# Which of the crystals with the wurtzite structure has the wanted longitudinal speed of sound

The target was a longitudinal speed of sound of 6.2 km/s, within 0.1 km/s, and the candidates were 10 crystals with the wurtzite structure. I calculated them one at a time with WC in SIESTA 5.4.2. The table below lists the volume per atom of each candidate, taken from earlier calculations.

| candidate | volume per atom (Å³) |
|---|---|
| GeSn | 29.2 |
| MgTe | 33.6 |
| AlSb | 29.6 |
| MgS | 23.1 |
| SiC | 10.5 |
| GaSb | 29.0 |
| InP | 25.9 |
| InSb | 35.2 |
| CdS | 24.5 |
| ZnO | 11.9 |

Among crystals with the wurtzite structure, earlier results showed volume per atom and longitudinal speed of sound mostly moving in opposite directions: a larger volume per atom usually meant a lower longitudinal speed of sound. This guided the choice.

1. My first pick was SiC, with a result of 12.1 km/s.
2. Too high, so I moved to a larger volume per atom and tried GeSn, whose volume per atom is 29.2 Å³. The result was 4.1 km/s.
3. From a linear estimate based on the last two results, the target corresponded to a volume per atom of roughly 24.3 Å³. The closest remaining candidate was CdS, at 24.5 Å³, which gave 4.3 km/s.
4. Since the value was too low, I went for MgS, with a smaller volume per atom of 23.1 Å³. It came out at 6.2 km/s.

With this crystal inside the tolerance, the search was complete after four runs.